Pb4Se3S (I4/mmm): setting the density through the choice of strain along [001] under uniaxial stress

The aim was a density of 8.079 g/cm³ for Pb4Se3S (I4/mmm), to within 0.010 g/cm³, by adjusting the strain along [001] under uniaxial stress. The calculations used PET-OMAD-S in UPET. The available settings are limited to 0, +0.75, +1.5 and +2.25 %, so the answer has to be taken from among these.

At +1.5 %, the calculation gives 8.102 g/cm³.

Because stretching a crystal usually lowers its density, and the current value is too high, the appropriate next step is +2.25 %. The run there gives 8.052 g/cm³. The search ends without a suitable setting. The target of 8.079 g/cm³ lies between the results for +1.5 % and +2.25 %, which are neighbouring settings, but neither result falls within the tolerance. The closer of the two is +1.5 %, with 8.102 g/cm³. A linear interpolation between the two results reaches the target at roughly +1.84 %.